# Finding the biaxial strain in the (001) plane that gives BeGa2O4 (P2_1/m) its target minimum direct gap

This memo tracks a search: for BeGa2O4 (P2_1/m), what biaxial strain in the (001) plane brings the minimum direct gap to 3.54 eV within 0.02 eV? Each run uses r2SCAN in the unnamed code. Keep in mind that the calculations can only be done at 0, +1.2, +2.4 and +3.6 %.

Our first run is at 0 %. It comes out at 3.65 eV. Too high at the very first setting, which was already at the edge of the range. So the search can only continue on one side, and +2.4 % is the next stop. It returns 3.41 eV. A straight line through the last two runs reaches the target at about +1.1 %. The nearest available setting is +1.2 %, which gives 3.54 eV. Good enough: it is inside the tolerance band around 3.54 eV, so no further runs are needed.